Finding a crystal with a given Debye temperature among crystals of three elements

Which of 17 crystals of three elements has a Debye temperature of 620 K, within 20 K? We calculated the Debye temperature one candidate at a time with PET-OMat-S in UPET.

Earlier calculations give the mean nearest-neighbour distance of each candidate, listed below.

```
candidate,mean nearest-neighbour distance (Å)
Ta2Nb3N5 (R-3m),2.2012
Cd5PbS6 (Cm),2.5856
Ta3Nb5C8 (P3m1),2.2752
NdSn2Pb (P4/mmm),3.4174
NbCrN2 (R-3m),2.1038
Ti4CN3 (P4/mmm),2.1156
Na3Li2Cl5 (C2/m),2.6798
YZnSi (P-62m),2.7148
TiNi2W (P4/mmm),2.6584
Ti4Al7Rh (Pmmm),2.7529
NiPtSi2 (Pmn2_1),2.3643
HfTiB2 (P2_1/m),2.1324
Ti3NbSi4 (Pmm2),2.6579
WMo3N4 (P-6m2),2.1704
Hf3W5N8 (Pmm2),2.1792
ScBO3 (R-3c),1.5396
GaIn3As4 (P-43m),2.5827
```

For crystals of three elements, earlier results show a lower Debye temperature mostly where the mean nearest-neighbour distance is larger, so this trend guides the search. The first candidate is Ti3NbSi4, whose Debye temperature comes out as 503 K. The value is below the target, and the next candidate therefore has a smaller mean nearest-neighbour distance. For NiPtSi2, with 2.3643 Å, the result is 365 K. The outcome for NiPtSi2 runs against the rule of thumb, showing that the mean nearest-neighbour distance does not account for everything. The search continued. Since the result is too low, we chose Ti4CN3, whose mean nearest-neighbour distance is smaller at 2.1156 Å, and obtained 890 K. The last two results, taken on a straight line, call for a mean nearest-neighbour distance near 2.2435 Å, and the best match remaining, Ta3Nb5C8 with 2.2752 Å, gives 461 K. A linear estimate from the last two results points to a mean nearest-neighbour distance of about 2.2160 Å. Among those left, Ta2Nb3N5 (2.2012 Å) is closest, with a result of 379 K. With Ta2Nb3N5 the value moved the wrong way, so the mean nearest-neighbour distance is not the only factor at work, and we carried on with the remaining candidates. Since the result is too low, we chose HfTiB2, whose mean nearest-neighbour distance is smaller at 2.1324 Å, and obtained 607 K. That is close enough to the target, 620 K, and the search ends with this crystal after six runs.